Screening of crystals that contain copper by density

This entry records a search among 10 crystals that contain copper for one with a density of 7.60 g/cm³, to within 0.20 g/cm³. Candidates are calculated one after another using PBE in VASP 6.6.1. For all candidates, the mean atomic mass is available in advance. The values are as follows.

| candidate | structure | mean atomic mass (u) |
|---|---|---|
| Al2CuRu | Cmme | 54.64 |
| MnAl2Cu | P4/mmm | 43.11 |
| Mg4CuAu3Sn4 | P-43m | 102.21 |
| Cu2AgAuPd2Sn2 | Pm | 110.27 |
| CuAgS | Cmcm | 67.83 |
| NaCuSn | P6_3/mmc | 68.42 |
| NaGaCuS3 | Imm2 | 42.07 |
| In2CuAg4Pd | Pmm2 | 103.89 |
| Al2CoCu2 | R3m | 48.00 |
| Al2NiCu | P4/mmm | 44.05 |

For crystals that contain copper, previous results indicate that the density is mostly higher when the mean atomic mass is higher. This is used to order the candidates.

The first calculation, for Al2CoCu2, yielded 6.06 g/cm³. The value lies below the target. The next calculation was for NaCuSn, which has a higher mean atomic mass (68.42 u), and the result was 5.58 g/cm³. The rule of thumb did not hold for NaCuSn, whose result lies further from the target. The mean atomic mass alone is not decisive, so the search proceeds. As the value is too low, the search moved to a higher mean atomic mass, choosing Mg4CuAu3Sn4 (102.21 u). The calculation gave 7.60 g/cm³. This identifies the crystal in question, and no further candidates were examined.